Screening crystals that contain gallium for a target minimum optical phonon frequency

The minimum optical phonon frequency of 13 crystals that contain gallium is calculated one by one with PBEsol (Quantum ESPRESSO 7.5) until one reaches 59 cm⁻¹ within 7 cm⁻¹. Candidates with their bulk modulus, as calculated before:

| candidate | bulk modulus (GPa) |
|---|---|
| ScAl2GaN4 (I-4) | 181.0 |
| TiGaCu2 (Heusler) | 151.7 |
| Ga2CdS4 (spinel) | 82.8 |
| GaInSb2 (R3m) | 46.3 |
| Al2GaN3 (I4/mmm) | 254.3 |
| Al2GaAsP2 (Imm2) | 81.6 |
| GaAlN2 (I-42d) | 195.5 |
| Ga2CdSe4 (I-4) | 37.5 |
| LaGaO3 (cubic perovskite) | 195.1 |
| Sc3GaPb (Pm-3m) | 59.0 |
| Ga2Se2S (Cm) | 33.6 |
| LiGa2Ir (Heusler) | 140.4 |
| YAl2GaN4 (P-42m) | 164.0 |

For crystals that contain gallium, earlier results give a trend: where the bulk modulus is higher, the minimum optical phonon frequency is mostly higher. The choice of candidates follows this.

Began with ScAl2GaN4, which gives 226 cm⁻¹. Too high, so the search moves to a lower bulk modulus. Ga2Se2S, with 33.6 GPa, gives 44 cm⁻¹. Linear estimate puts the bulk modulus at about 45.7 GPa, so GaInSb2 (46.3 GPa) is next. It gives 34 cm⁻¹. Away from the target with GaInSb2, contrary to what bulk modulus suggested. Continuing the search. To bring the result up, Al2GaAsP2 is calculated next, with a higher bulk modulus of 81.6 GPa. It gives 97 cm⁻¹. Estimate by straight line: bulk modulus ≈ 60.3 GPa. Next Sc3GaPb (59.0 GPa): 61 cm⁻¹. This is the crystal sought. Search closed.